This search goes through 9 crystals that contain fluorine looking for a density of states near the Fermi level of 0.388 states/eV per atom, within 0.020 states/eV per atom. We run r2SCAN+rVV10 in VASP 6.6.1 on one candidate at a time. All geometries come from an earlier relaxation with rev-vdW-DF2.

Below is the mean atomic mass for every candidate, known before the search starts.

```
candidate	mean atomic mass (u)
In2SbF (P-6m2)	92.60
WAsF (P-6m2)	92.59
NbPF (P-6m2)	47.63
Al2SbF (P-6m2)	48.68
WBiF (P-6m2)	137.27
Co2NF (R3m)	37.72
CdCuH2F2 (Cmmm)	35.99
Ga2SbF (P-6m2)	70.05
CdHgH2F2 (Cmmm)	58.84
```

We lean on earlier results for crystals that contain fluorine, in which a higher mean atomic mass mostly goes together with a higher density of states near the Fermi level.

Starting with Co2NF, we get a density of states near the Fermi level of 0.288 states/eV per atom. To bring the value up to the target, we chose a crystal with a higher mean atomic mass, namely NbPF at 47.63 u. The result is 0.397 states/eV per atom. This is the one we were looking for, found after two runs.